Finding the thickness of a film with (110) faces that gives Ta (bcc) a chosen mean nearest-neighbour distance

At which thickness of a film with (110) faces does the mean nearest-neighbour distance of Ta (bcc) reach 2.7874 Å, to within 0.0060 Å? We answer this with PET-MAD-S 1.6 calculations in UPET. Only the settings 4.6, 9.3, 13.9 and 18.6 Å are available for runs.

Starting at 4.6 Å, we get 2.6931 Å.

Starting from an extreme setting gave a value that is too low. That leaves settings on one side only, and the next run, with 13.9 Å, gives 2.7897 Å.

That is close enough to the target of 2.7874 Å, and the search stops.